A search among crystals of three elements for a crystal with a given maximum zone-centre phonon frequency without LO shift

Among 13 crystals of three elements, we seek one whose maximum zone-centre phonon frequency without LO shift equals 562.91 cm⁻¹ within 20.00 cm⁻¹. The maximum zone-centre phonon frequency without LO shift is computed with r2SCAN+D3(BJ) in the unnamed plane-wave code, for a single candidate per run. Previous calculations provide the bulk modulus of all candidates, and we summarise them in the table that follows.

```
candidate             bulk modulus (GPa)
AsTeS2 (P1)                         8.23
Ba6GaN5 (P6_3/mcm)                 57.69
Sc3In2N5 (I4/mmm)                 206.84
ZnSn2O3 (P2_1/m)                   35.64
Hg3SeS2 (Imm2)                     58.20
Ga2TeSe (P-6m2)                    28.00
Lu2Zr2O7 (Fd-3m)                  185.38
La2ReO5 (P4/n)                    134.66
Al2AsP (R3m)                       85.22
MgCdCl4 (C2/m)                     23.01
Al4Se3S (P3m1)                     31.82
WMoO4 (Cm)                        111.46
LiCuS (half-Heusler)               77.93
```

To guide the choice, we rely on a trend seen in earlier results for crystals of three elements: where the bulk modulus is higher, the maximum zone-centre phonon frequency without LO shift is mostly higher as well.

The first candidate is Lu2Zr2O7. Its maximum zone-centre phonon frequency without LO shift comes out as 794.14 cm⁻¹. We are above the target and go to a lower bulk modulus: the calculation for WMoO4, with a bulk modulus of 111.46 GPa, yields 737.50 cm⁻¹. The value exceeds the target. A candidate with a lower bulk modulus is Ba6GaN5 (57.69 GPa), and its result is 603.70 cm⁻¹. The last two results, on a straight line, point to a bulk modulus of roughly 41.30 GPa. Among those left, ZnSn2O3 is closest (35.64 GPa). Result: 573.72 cm⁻¹. The search is complete: this is the crystal we were after, found after four runs.